The task is to find, among 11 crystals of space group Pmm2, one whose minimum optical phonon frequency is 36 cm⁻¹ to within 5 cm⁻¹. Each candidate is calculated separately with PET-OMat-S in UPET 0.3.1. For each candidate the bulk modulus is already known from earlier calculations:

```
candidate     bulk modulus (GPa)
ZnRuB4                       203
MnFe2Co7Pt2                  152
Cu5AgSn2                      97
Ni5PdSn2                     160
Hf3Ta5N8                     318
In2Co3Pd3Sb2                 109
MnCoB4                       276
NiCuAuSn                     117
TiNbAl2Rh4                   175
V2GeSnH2                     125
ZrNb3N4                      296
```

For crystals of space group Pmm2, earlier results show that bulk modulus and minimum optical phonon frequency mostly rise together: a higher bulk modulus usually means a higher minimum optical phonon frequency. The choice follows from this. For the first candidate, ZrNb3N4, the calculation gives 166 cm⁻¹. This is too high, so the next candidate should have a lower bulk modulus: In2Co3Pd3Sb2, with 109 GPa. It gives 35 cm⁻¹. This crystal meets the target of 36 cm⁻¹ within the tolerance, so it is the one we wanted.